We want to find, among 11 crystals that contain zinc, one whose effective hole mass is 1.0 mₑ to within 0.1 mₑ. Each candidate is calculated in turn with r2SCAN+rVV10 in the unnamed code. The table below collects the minimum direct gap for every candidate, taken from earlier calculations.

| candidate | minimum direct gap (eV) |
|---|---|
| ZnPbS2 (P6_3mc) | 2.13 |
| Zn2HgTe3 (P1) | 0.68 |
| Zn2HgS3 (P1) | 1.43 |
| ZnCd2S3 (Imm2) | 1.75 |
| ScZnInO4 (R3m) | 2.32 |
| ZnCdSn2O4 (P4mm) | 1.35 |
| Zn5CdTe3Se3 (P3m1) | 0.52 |
| Zn2GeSnO6 (R3) | 2.71 |
| Zn2TeSe (P3m1) | 1.00 |
| MgZn4O5 (I-4m2) | 1.52 |
| ZnSnPbSe4 (I-4) | 1.45 |

Since earlier results for crystals that contain zinc show that those with a larger minimum direct gap mostly have a larger effective hole mass, we let the minimum direct gap guide which candidate comes next.

The search begins with ZnCd2S3, at 0.4 mₑ. Below target. The next choice is ScZnInO4, with a larger minimum direct gap of 2.32 eV. Its result is 1.9 mₑ. Drawing a straight line through the two latest results suggests a minimum direct gap of roughly 1.98 eV. The closest remaining crystal is ZnPbS2, at 2.13 eV, which yields 0.6 mₑ. The search ends here without a match. Going by the results so far and the rule that guided the search, the crystal we are after should have a minimum direct gap between 2.13 eV and 2.32 eV, but none of the candidates we have not yet tried falls in that range. The closest result came from ZnPbS2, at 0.6 mₑ.